Calculations with r2SCAN+D3(BJ) in the unnamed plane-wave code are used to find the strain along [100] under uniaxial stress at which the volume per atom of H5C9SClO (P-1) comes to 10.757 Å³, within 0.010 Å³. Only the settings -3.6, -2.4, -1.2 and 0 % are available for the runs.

A first run was made at 0 %, giving 10.982 Å³.

The value obtained so far is too high. Since stretching a crystal usually gives it more volume, the next run is made with −1.2 %, which gives 10.906 Å³.

The linear estimate based on the last two runs is about −3.6 %. Since −3.6 % is the nearest available setting, it was chosen, giving 10.763 Å³.

This agrees with the target of 10.757 Å³ within the tolerance. The search is therefore completed, after three runs.